At what pressure does the lattice parameter a of HfMoN2 (P-6m2) come to 3.1199 Å, within 0.0030 Å? To find out, calculations were run with PET-OMat-S in UPET 0.3.1. Calculations are available only at the settings 0, 4, 8 and 12 GPa.

At 12 GPa, the first calculation yields 3.1021 Å.

The value so far is too low. Since pressure usually shortens the lattice parameters, the next run used 8 GPa, which gave 3.1193 Å. Since this value is within the tolerance of the target value, no further runs are needed.